Which of 14 crystals that contain gallium reaches a band gap of 4.548 eV, within 0.100 eV, is settled by calculation. With r2SCAN in VASP, the candidates are treated one at a time. Before these calculations were made, the structures were relaxed with PBE, a different method. The following table lists the known mean atomic mass of every candidate.

```json
[
  {"candidate": "AlGaO3", "structure": "R-3", "mean atomic mass (u)": 28.9},
  {"candidate": "AlGa3Au2P6", "structure": "Cm", "mean atomic mass (u)": 68.0},
  {"candidate": "LaYGa2O6", "structure": "P4/mmm", "mean atomic mass (u)": 46.3},
  {"candidate": "YAl2Ga2N5", "structure": "Cm", "mean atomic mass (u)": 35.2},
  {"candidate": "AlGa2N3", "structure": "Cm", "mean atomic mass (u)": 34.7},
  {"candidate": "Ga3CoN", "structure": "R3m", "mean atomic mass (u)": 56.4},
  {"candidate": "Ga2In2SbAs2P", "structure": "C2", "mean atomic mass (u)": 84.0},
  {"candidate": "Ga6Sb3As2P", "structure": "P31m", "mean atomic mass (u)": 80.4},
  {"candidate": "Sc3Ga2InN6", "structure": "C2", "mean atomic mass (u)": 39.4},
  {"candidate": "GaInAsN", "structure": "Pm", "mean atomic mass (u)": 68.4},
  {"candidate": "Al2Ga2InAsP4", "structure": "Cm", "mean atomic mass (u)": 50.7},
  {"candidate": "Ga2SbAs", "structure": "P3m1", "mean atomic mass (u)": 84.0},
  {"candidate": "Al2Ga2InSb5", "structure": "R3m", "mean atomic mass (u)": 91.7},
  {"candidate": "AlGaInN3", "structure": "Cm", "mean atomic mass (u)": 42.3}
]
```

For crystals that contain gallium, previous results indicate that the mean atomic mass and the band gap tend to move in opposite directions, those with a higher mean atomic mass mostly having a smaller band gap. We use this to pick candidates.

1. First we calculate Al2Ga2InSb5, which gives 0.192 eV.
2. Too low. Following the rule of thumb, we choose AlGaO3, whose mean atomic mass of 28.9 u is lower, and find 4.482 eV.

Its result lies within the tolerance of the target, so this is the crystal sought, found after two runs.